This memo reports a search for the biaxial strain in the (0001) plane at which Ca4PdO6 (R-3c) has a volume per atom of 12.41 Å³, to within 0.03 Å³. All runs use PBE in VASP 6.6.1. Only the following settings can be checked: -3.6, -2.4, -1.2 and 0 %.

The first run, at 0 %, gives 13.04 Å³.

So far the value is too high, and stretching a crystal usually gives it more volume. On that basis -1.2 % is next. Outcome: 12.83 Å³.

The next setting comes from a straight line through the last two runs, which hits the target at roughly -3.6 %. Nearest available is -3.6 %, with 12.41 Å³.

This lies within tolerance of the target of 12.41 Å³, and the search ends after three runs.